We search 9 crystals of space group P3m1 for one with a density of 6.64 g/cm³, within 0.10 g/cm³. Each candidate is calculated in turn with PET-OMat-S in UPET 0.3.1. We already know the mean atomic mass of all candidates. It is listed here.

| candidate | mean atomic mass (u) |
|---|---|
| Sr2PH | 51.8 |
| AlIn2SbN2 | 67.7 |
| AlGaBi2 | 128.7 |
| Al2InBi3 | 132.6 |
| ZrHfGeSe6 | 90.7 |
| InNiAu2Sn | 137.2 |
| Al4GaInAs6 | 61.8 |
| Mg5HgTeSe5 | 70.4 |
| CaGaGeH | 45.9 |

For crystals of space group P3m1, earlier results suggest that the mean atomic mass and the density tend to rise together. That helps in choosing which candidate to try. We start with Mg5HgTeSe5, which gives 4.06 g/cm³. We need a higher value, so we choose ZrHfGeSe6 with its higher mean atomic mass of 90.7 u. It gives 6.68 g/cm³. This crystal is the one we were looking for.